## Selecting among crystals of space group Cm by minimum direct gap

This section looks for one among 10 crystals of space group Cm with a minimum direct gap of 1.63 eV, within 0.10 eV. Candidates are calculated one at a time with PBEsol in ABINIT.

The following table collects known values. It lists the mean nearest-neighbour distance of each candidate, as found in earlier calculations.

```
candidate   mean nearest-neighbour distance (Å)
ScAl3Ga2N6                                1.915
Mg2ZnCdS4                                 2.392
Sc2GaInO6                                 1.972
BaSrTi2O6                                 2.052
YAl3Ga2N6                                 1.921
Al2GaSbP2                                 2.408
KPH2SeO3                                  1.532
CaMg2CdS4                                 2.483
ScAlGaInO6                                1.865
Ga4Sb2AsP                                 2.461
```

Among crystals of space group Cm, the mean nearest-neighbour distance and the minimum direct gap mostly move in opposite directions. So a larger mean nearest-neighbour distance points to a smaller minimum direct gap. This guides the next choice.

Mg2ZnCdS4 is the first candidate. Its minimum direct gap is 2.08 eV.

This is too high. So the next candidate should have a larger mean nearest-neighbour distance. It is Ga4Sb2AsP, with a mean nearest-neighbour distance of 2.461 Å. It gives 0.16 eV.

By a linear estimate, the target needs a mean nearest-neighbour distance of about 2.408 Å. Among the remaining crystals, Al2GaSbP2 is closest (2.408 Å). It gives 0.73 eV.

The search ended without a match. From the results so far and the search rule, the wanted crystal should have a mean nearest-neighbour distance between 2.392 Å and 2.408 Å. None of the untried candidates lies in that range. The closest result was that of Mg2ZnCdS4, with 2.08 eV.